## Crystals of space group R-3m screened for a target Fermi velocity

We search 12 crystals of space group R-3m for one whose Fermi velocity equals 5.05 ×10⁵ m/s within 0.30 ×10⁵ m/s. Each candidate requires a calculation with vdW-DF-cx, carried out in SIESTA 5.4.2.

Values of the mean nearest-neighbour distance from earlier calculations are available for all candidates and are listed below.

| candidate | mean nearest-neighbour distance (Å) |
|---|---|
| SnTe2 | 3.0286 |
| BiTe | 3.2359 |
| HgZnTe2 | 2.9131 |
| Ca2N | 2.4103 |
| PtTe | 2.6453 |
| LiCu | 2.5844 |
| PdRuO2 | 2.0279 |
| CoPdO2 | 1.9199 |
| ZnAg | 2.7712 |
| LiAg | 2.7697 |
| Ca2O | 2.4447 |
| AlNiCu2 | 2.5167 |

Since earlier results for crystals of space group R-3m show that a larger mean nearest-neighbour distance mostly comes with a higher Fermi velocity, the candidates are chosen with this in mind.

We begin with LiAg, which gives 10.35 ×10⁵ m/s. The value is above the target, which points to a smaller mean nearest-neighbour distance. Accordingly, PdRuO2 (mean nearest-neighbour distance 2.0279 Å) is calculated and gives 3.28 ×10⁵ m/s. Too low. We move to a larger mean nearest-neighbour distance and take Ca2N, whose mean nearest-neighbour distance is 2.4103 Å. The result is 4.88 ×10⁵ m/s. This agrees with the target of 5.05 ×10⁵ m/s within the tolerance, which identifies the crystal sought after three runs.